Which of 12 point defects in crystals that contain tin has a substitution energy of 2.68 eV, within 0.10 eV? We calculate the substitution energy for one candidate at a time with r2SCAN in GPAW.

We already know the changes in volume per atom from earlier calculations. They are:

<table>
<tr><th>candidate</th><th>crystal structure</th><th>defect</th><th>change in volume (%)</th></tr>
<tr><td>TiSn3S8</td><td>R-3m</td><td>P-doped, cell of 24 atoms</td><td>1.677</td></tr>
<tr><td>SnC</td><td>zinc blende</td><td>Bi-doped, cell of 32 atoms</td><td>1.862</td></tr>
<tr><td>ZrSn3S8</td><td>R-3m</td><td>P-doped, cell of 24 atoms</td><td>1.280</td></tr>
<tr><td>SnSiO4</td><td>P-42_1m</td><td>Bi-doped, cell of 24 atoms</td><td>3.472</td></tr>
<tr><td>Si3Sn</td><td>P-4m2</td><td>Ga-doped, cell of 32 atoms</td><td>-1.364</td></tr>
<tr><td>Si3GeSnC3</td><td>P3m1</td><td>Sb-doped, cell of 32 atoms</td><td>0.084</td></tr>
<tr><td>MgGa2SnAs4</td><td>I-42m</td><td>Hg-doped, cell of 40 atoms</td><td>1.016</td></tr>
<tr><td>MgCuSn</td><td>half-Heusler</td><td>Cd-doped, cell of 24 atoms</td><td>0.491</td></tr>
<tr><td>PtSnSe4</td><td>Imma</td><td>In-doped, cell of 24 atoms</td><td>1.464</td></tr>
<tr><td>Si5Sn</td><td>P3m1</td><td>Bi-doped, cell of 24 atoms</td><td>0.446</td></tr>
<tr><td>SiGe6Sn</td><td>P3m1</td><td>Sb-doped, cell of 32 atoms</td><td>0.449</td></tr>
<tr><td>SiSn</td><td>zinc blende</td><td>Sb-doped, cell of 32 atoms</td><td>0.571</td></tr>
</table>

Earlier results for point defects in crystals that contain tin link the two properties: a larger change in volume per atom usually means a higher substitution energy. We use this to choose.

1. The first calculation, for Sb-doped SiGe6Sn, gives a substitution energy of 0.54 eV.
2. That is too low. So we take a crystal with a larger change in volume per atom: Bi-doped SnSiO4, at 3.472 %. It gives 3.97 eV.
3. The last two results, joined by a straight line, point to a change in volume per atom of about 2.335 %. Nearest among the remaining crystals is Bi-doped SnC, with 1.862 %. Its result is 2.64 eV.

This is the crystal we looked for.